The volume per atom of Na2LiAlH6 (Fm-3m) as a function of the strain along [110] under uniaxial stress

To find the strain along [110] under uniaxial stress that brings the volume per atom of Na2LiAlH6 (Fm-3m) to 9.75 Å³ within 0.01 Å³, a series of PET-OMAD-S calculations was run in UPET. Calculations are, however, available only at -2, -1, 0, +1 and +2 %, so the answer must be drawn from these settings alone.

We begin at 0 %, which gives 9.68 Å³. Because stretching a crystal usually gives it more volume, a value that is too low indicates which side of the range to explore. The next run, at +1 %, yields 9.75 Å³. With 9.75 Å³ at +1 %, the target of 9.75 Å³ is met, after two runs.